### Searching crystals that contain aluminium for one with a wanted effective hole mass

The question was which of 13 crystals that contain aluminium comes to an effective hole mass of 0.563 mₑ, within 0.050 mₑ. I calculated the effective hole mass one candidate at a time with PBEsol in ABINIT 10.8.3. Earlier calculations give the band gap for every candidate, and I have collected these in the following table.

| candidate | structure | band gap (eV) |
|---|---|---|
| Al2InB3N6 | P31m | 3.098 |
| AlGa3P4 | Amm2 | 1.450 |
| Al2GaN3 | I4/mmm | 2.572 |
| AlP | zinc blende | 1.445 |
| AlGa2SbP2 | I-4m2 | 0.479 |
| AlGa3O6 | R3 | 3.365 |
| Al2Ga3N5 | R3m | 2.287 |
| Zn2Al3InO8 | R-3m | 2.820 |
| AlGa2P3 | I-4m2 | 1.471 |
| AlGa3In2N6 | Cm | 1.054 |
| Sc3AlInN5 | Imm2 | 1.018 |
| AlBN2 | P3m1 | 3.996 |
| SrAlGeH | P3m1 | 0.503 |

For crystals that contain aluminium, earlier results show the band gap and effective hole mass mostly rise together: where the band gap is larger, the effective hole mass is mostly larger as well. That guided the choice.

For AlGa3In2N6, the first one I calculated, the result was 0.354 mₑ. The value fell short, so I went on to AlGa2P3, whose band gap of 1.471 eV is larger. It came out at 0.250 mₑ. AlGa2P3 did not behave as the rule of thumb suggested and moved the result away from the target. Evidently the band gap is not the whole story, and I kept going. Since the result was below the target, I moved to Al2Ga3N5, with a larger band gap of 2.287 eV, and got 0.540 mₑ. That matches 0.563 mₑ, so this crystal is the one the search was after.